The aim is to find which of 13 crystals of three elements has an effective electron mass of 0.38 mₑ, to within 0.02 mₑ. The effective electron mass is calculated for one candidate at a time with LDA in GPAW 26.7.0.

The minimum direct gap of each candidate, known from earlier calculations, is listed below.

<table>
<tr><th>candidate</th><th>structure</th><th>minimum direct gap (eV)</th></tr>
<tr><td>LiYSe2</td><td>R-3m</td><td>2.5</td></tr>
<tr><td>GaInSe2</td><td>P6_3mc</td><td>0.4</td></tr>
<tr><td>Al3InSb4</td><td>P-4m2</td><td>1.1</td></tr>
<tr><td>WMoTe4</td><td>P-6m2</td><td>1.0</td></tr>
<tr><td>CaZn2P2</td><td>P-3m1</td><td>1.0</td></tr>
<tr><td>KBiS2</td><td>R-3m</td><td>1.6</td></tr>
<tr><td>WTeS</td><td>R3m</td><td>1.4</td></tr>
<tr><td>GaCuS2</td><td>I-42d</td><td>0.8</td></tr>
<tr><td>NaInF4</td><td>R-3m</td><td>4.5</td></tr>
<tr><td>Ga4AsP3</td><td>P-43m</td><td>1.2</td></tr>
<tr><td>Rb2PtC2</td><td>P-3m1</td><td>1.1</td></tr>
<tr><td>LuAgO2</td><td>R-3m</td><td>2.8</td></tr>
<tr><td>Li5AuCl6</td><td>C2/m</td><td>3.0</td></tr>
</table>

Candidates are picked using a trend seen in earlier results for crystals of three elements, where a larger minimum direct gap mostly goes with a larger effective electron mass.

1. The first candidate is GaInSe2, with an effective electron mass of 0.07 mₑ.
2. The value is below the target. The next candidate has a larger minimum direct gap: KBiS2, at 1.6 eV, which gives 0.23 mₑ.
3. Drawing a straight line through the two latest results gives a minimum direct gap of about 2.7 eV. LuAgO2, with 2.8 eV, is the nearest of those remaining and gives 0.53 mₑ.
4. A straight line through the last two results puts the target at a minimum direct gap of about 2.2 eV. Of the candidates left, LiYSe2 comes nearest (2.5 eV), and it gives 0.38 mₑ.

This is the crystal being sought, so the search ends here.